To find the biaxial strain in the (0001) plane at which the volume per atom of YIn2BiO6 (P-3m1) comes to 14.92 Å³ within 0.02 Å³, we ran PBEsol calculations in VASP 6.6.1. The possible settings were 0, +1.5, +3 and +4.5 %, and runs were restricted to these.

Starting at 0 %, we obtained 14.60 Å³. Because stretching a crystal usually gives it more volume and the last result was too low, the next setting followed directly: +3 %. Its run gave 14.93 Å³. It lay within the tolerance, and the search stopped there. An interpolation between the runs gave about +2.91 % as the setting for exactly 14.92 Å³.